A screen of crystals that contain copper for a chosen bulk modulus

The task is to find, among 10 crystals that contain copper, a crystal whose bulk modulus is 54.5 GPa, within 6.0 GPa. Each candidate is calculated in turn with PBE as implemented in GPAW 26.7.0.

The formation energy of each candidate is known from earlier calculations and is listed in the following table.

```
candidate   structure  formation energy (eV/atom)
NaCuCl2        P4/mmm                       −1.01
Cs2CuAgO2        C2/m                       −0.86
CuRh3      Cu3Au type                        0.10
YZn2Cu        Heusler                       −0.23
YCu         CsCl type                       −0.26
TaCu           P4/mmm                        0.13
AlNiCu2          P2/m                       −0.24
Cu2PdPt          C2/m                       −0.13
NbCu           P4/mmm                        0.08
InCuTe2         P-4m2                       −0.28
```

For crystals that contain copper, earlier results indicate that the bulk modulus is mostly higher when the formation energy is higher. The search makes use of this.

The first candidate is InCuTe2, with a bulk modulus of 43.6 GPa. The value falls short of the target, so we turn to a higher formation energy and calculate AlNiCu2 (−0.24 eV/atom), which yields 146.6 GPa. With the result above the target, we continue with YCu, whose formation energy is lower at −0.26 eV/atom. It gives 70.1 GPa. The search ends here without a match for the target of 54.5 GPa. The results obtained so far, read alongside the guiding rule, indicate that the wanted crystal should have a formation energy between −0.28 eV/atom and −0.26 eV/atom. No candidate that remains untried has a formation energy in this interval. Of the crystals computed, InCuTe2 came closest, with a value of 43.6 GPa.